PET-OMat-S calculations in UPET are used to identify, among 14 crystals that contain germanium, a crystal whose longitudinal speed of sound equals 4.525 km/s within 0.100 km/s. One candidate is calculated at a time.

The following table gives the mean atomic mass of each candidate, which is known in advance.

```
candidate       structure  mean atomic mass (u)
PtIrGe       half-Heusler                 153.3
Ti2Co2SiGe            P-6                  52.4
GaNi9Ge2            P-3m1                  61.9
Ge2SnN4               R3m                  45.7
TiMnRhGe            F-43m                  69.6
Mo6SiGe            F4_132                  84.6
CoPdSiGe             P4mm                  66.5
Pd6SiGe2              P-6                  90.2
SiGe2                P3m1                  57.8
HfGe5Pb4              I-4                 137.0
ScGeSbSe4            Cmme                  79.3
Pd3Pt3Si2Ge            Pm                 114.8
PtRuSiGe               Pm                  99.2
Mn3Ru3Ge2            Amm2                  76.7
```

Earlier results for crystals that contain germanium show that a higher mean atomic mass mostly goes with a lower longitudinal speed of sound, and this trend is used to guide the choice of candidates.

Calculation of the first candidate, TiMnRhGe, gives 6.168 km/s. A higher mean atomic mass is sought next because the value is too high, and Pd3Pt3Si2Ge, with a mean atomic mass of 114.8 u, gives 4.431 km/s. This result is within the tolerance, so this crystal was identified as the one sought.